**Adjusting pressure to reach a target lattice parameter c in Na3Y3Se5S (Cm)**

The aim of this series is to determine at which pressure the lattice parameter c of Na3Y3Se5S (Cm) reaches 7.090 Å, within 0.010 Å. Calculations with PBEsol in the unnamed code are used to answer this. Calculations can be carried out only at the following settings: 0, 1, 2 and 4 GPa.

The initial run was made at 0 GPa and produced 7.237 Å.

It is established that pressure usually shortens the lattice parameters. Given that the value so far is too high, the next setting to examine is 1 GPa, and its result is 7.159 Å.

A straight line through the last two runs reaches the target at about 1.9 GPa. The nearest available setting is 2 GPa, which gave 7.089 Å.

This lies within the tolerance of the target, and the search is concluded after three runs.

For reference, all runs reported so far are summarised in the table below, in order of execution.

| pressure (GPa) | c (Å) |
|---|---|
| 0 | 7.237 |
| 1 | 7.159 |
| 2 | 7.089 |